Selecting among crystals of four elements by density

The aim here is to find which of 11 crystals of four elements has a density of 6.35 g/cm³ within 0.10 g/cm³, calculating the density with PBEsol in VASP 6.6.1 for one candidate at a time. The candidates are listed below together with their mean atomic mass, known in advance.

```
candidate     structure  mean atomic mass (u)
SrMnAgAs2         I-4m2                    80
Ti3VAl6Ni2         P2/m                    39
Ba6SiGeO10        I-42m                    60
Ni5Pd3Si2Ge6         Pm                    69
NbAlSn2O6          Amm2                    45
GaCdPd10As2        Pmmm                   100
Si2Ge3SnP8           Pm                    46
ZrTi2Pb3O9       P4/mmm                    64
MgCdCuO3           P3m1                    41
Ga2In4Sb3As3       Amm2                    99
BaSrZr2O6          Cmmm                    50
```

The choice of candidates was guided by a trend seen earlier for crystals of four elements: where the mean atomic mass is higher, the density is mostly higher as well.

Starting with Si2Ge3SnP8, the calculation yields 3.53 g/cm³. Since the result lies below the target, the next candidate has a higher mean atomic mass. It is SrMnAgAs2, at 80 u, and it gives 6.36 g/cm³. This is the crystal that was sought, and the search ends here.